Search among crystals that contain aluminium for a given minimum direct gap

The question is which of 13 crystals that contain aluminium reaches a minimum direct gap of 0.91 eV to within 0.08 eV. Candidates are calculated one after another with PBE in PySCF 2.15.1. Geometries were taken from a prior relaxation with PBEsol.

Below is the known mean atomic mass of every candidate.

| candidate | mean atomic mass (u) |
|---|---|
| AlGa5P6 (P3m1) | 46.8 |
| Al5InN6 (P2/m) | 27.8 |
| Al2SbAs (Pmn2_1) | 62.7 |
| Al2SbP (P3m1) | 51.7 |
| Al3In2As5 (I-4m2) | 68.5 |
| Al3InAs2P2 (Pmm2) | 50.9 |
| Al4AsP3 (Cm) | 34.5 |
| AlAs (wurtzite) | 51.0 |
| Al2SeS (Pmn2_1) | 41.2 |
| AlGa3In2P6 (P3m1) | 54.3 |
| Al2GaIn3N6 (P31m) | 46.0 |
| AlIn2Sb2P (Imm2) | 88.5 |
| GaAlN2 (P4/mmm) | 31.2 |

Within crystals that contain aluminium, the mean atomic mass and the minimum direct gap have so far tended to move in opposite directions, those with a higher mean atomic mass mostly having a smaller minimum direct gap. This informs the selection.

Candidate 1: Al2SeS. Result: 1.90 eV.

This is too high, so a crystal with a higher mean atomic mass is taken next: Al2SbAs, with 62.7 u. It gives 0.98 eV.

This is the crystal that was sought, and the search ends.